### Which of the crystals that contain chlorine comes closest to a target effective hole mass?

The task is to find, among 9 crystals that contain chlorine, one whose effective hole mass is 0.39 mₑ to within 0.02 mₑ. Each candidate is calculated in turn with LDA (VWN) in FLEUR. A relaxation with PBEsol preceded these calculations and provided the crystal structures.

Earlier calculations give the band gap of each candidate, listed in the table below.

| candidate | band gap (eV) |
|---|---|
| Ag2ICl (P3m1) | 0.7 |
| Li5BrCl4 (I4/mmm) | 5.6 |
| CdPb2Cl6 (P-31m) | 2.1 |
| CsPbCl3 (cubic perovskite) | 1.8 |
| CsRbAgSbCl6 (F-43m) | 1.1 |
| In2AuCl3 (P-3m1) | 0.9 |
| Cu2ICl (P3m1) | 0.4 |
| CdSn2Cl6 (P-31m) | 1.4 |
| SrClF (P4/nmm) | 5.6 |

Among crystals that contain chlorine, a larger band gap mostly goes with a larger effective hole mass, according to earlier results. This helps us choose the next candidate.

Starting with CdPb2Cl6, we find an effective hole mass of 0.71 mₑ. The result is above the target. The next candidate should have a smaller band gap, so we take Cu2ICl (0.4 eV) and obtain 0.39 mₑ. This is the crystal we were looking for, so the search ends after two runs.